Screening crystals of space group P3m1 for a target maximum zone-centre phonon frequency without LO shift

One candidate at a time, GFN1-xTB runs in tblite look for a crystal among 15 crystals of space group P3m1 with a maximum zone-centre phonon frequency without LO shift of 885 cm⁻¹, within 20 cm⁻¹. The table lists the mean nearest-neighbour distance of each candidate, as known from earlier calculations.

| candidate | mean nearest-neighbour distance (Å) |
|---|---|
| AlIn5P6 | 2.53 |
| Ga2InAs2P | 2.47 |
| AlGa3SbAs3 | 2.48 |
| TaSi4Ge2C3 | 2.07 |
| Si5SnC6 | 1.93 |
| Al6AsP5 | 2.40 |
| AlB3AsP3 | 2.06 |
| GeSiC2 | 1.96 |
| Ga6SbAs2P3 | 2.47 |
| Ga3In3AsP5 | 2.48 |
| Si6Ge7Sn2C | 2.38 |
| In3As2P | 2.60 |
| Si3Ge13 | 2.49 |
| Al4BiAs3 | 2.50 |
| Al6As5P | 2.40 |

Earlier results for crystals of space group P3m1 show that a larger mean nearest-neighbour distance mostly goes with a lower maximum zone-centre phonon frequency without LO shift, which guides the choice.

Al4BiAs3 comes first. Its maximum zone-centre phonon frequency without LO shift is 329 cm⁻¹. The result is too low. Next comes Si5SnC6, whose mean nearest-neighbour distance is smaller (1.93 Å). It gives 881 cm⁻¹. That matches the target of 885 cm⁻¹, so this is the crystal sought, found after two runs.